Runs with CHGNet 0.3.0 in the chgnet package are used to find the biaxial strain in the (0001) plane at which NiO (R-3m) reaches a mean nearest-neighbour distance of 2.0967 Å. A deviation of up to 0.0008 Å is accepted. Calculations can be done for -3, -2, -1 and 0 % and for no other setting.

The first run, at -1 %, gives 2.1075 Å.

The value so far is too high. We know that stretching a crystal usually moves its atoms apart. This points to -3 % as the next setting. It gives 2.0962 Å. This is within the tolerance of the target, 2.0967 Å. The search ends here, after two runs.